The question addressed here is which of 14 crystals of space group C2/m has a band gap of 4.31 eV, within 0.20 eV. The band gap is calculated with r2SCAN in Quantum ESPRESSO for one candidate at a time. Before these calculations were carried out, the crystal structures had been relaxed with a different method, PBEsol. For all candidates the mean atomic mass is known in advance, as the following table shows.

| candidate | mean atomic mass (u) |
|---|---|
| ZrTiO4 | 34 |
| Ba2CaB2O6 | 39 |
| Sc2Si2O7 | 23 |
| NaNiO2 | 28 |
| RbK5Cl6 | 41 |
| VMo2S4 | 53 |
| Zr2HfN3 | 67 |
| Zr3HfO8 | 48 |
| Na4Cr2NiPdF14 | 29 |
| Ba2LaNbO6 | 60 |
| W2Mo5 | 121 |
| CoMo2S4 | 54 |
| CsBa | 135 |
| NaCu3S2 | 46 |

For crystals of space group C2/m, earlier results indicate that a higher mean atomic mass mostly comes with a smaller band gap. This relation is used to direct the search. Starting with Ba2LaNbO6, the calculation gives a band gap of 3.62 eV. Since this is too low, a crystal with a lower mean atomic mass is taken next: Zr3HfO8, with a mean atomic mass of 48 u, which gives 4.21 eV. It follows that this is the crystal being looked for, found after two runs.